At which pressure does the lattice parameter a of Co4Si3Ge (R3) reach 6.229 Å, within 0.005 Å? I answered this with PBEsol calculations in VASP. Runs are possible at 0, 3, 6 and 12 GPa and at no other settings.

I began with 0 GPa and got 6.256 Å. The result so far is too high. Since pressure usually shortens the lattice parameters, I moved to 3 GPa, which gives 6.229 Å. This meets the target of 6.229 Å within the tolerance, and I stopped after two runs.